The biaxial strain in the (001) plane is varied until the mean nearest-neighbour distance of InAgW2O8 (P2/c) equals 1.940 Å to within 0.001 Å. Each run is a calculation with MACE-MPA-0 in MACE. The set of admissible settings is restricted to -2.4, -1.6, -0.8 and 0 %.

The search begins at 0 %, where the result is 1.949 Å. With the value too high, the relation that stretching a crystal usually moves its atoms apart determines the side on which to continue. The run at -0.8 % returns 1.945 Å. Fitting a straight line to the two most recent runs gives an estimate of about -1.80 %. The nearest setting that can be used is -1.6 %, where the result is 1.943 Å. From the last two points, a linear estimate puts the target at roughly -2.80 %. Using -2.4 %, the nearest available setting, the calculation gives 1.940 Å. This result is within the tolerance, and the search ends after four runs.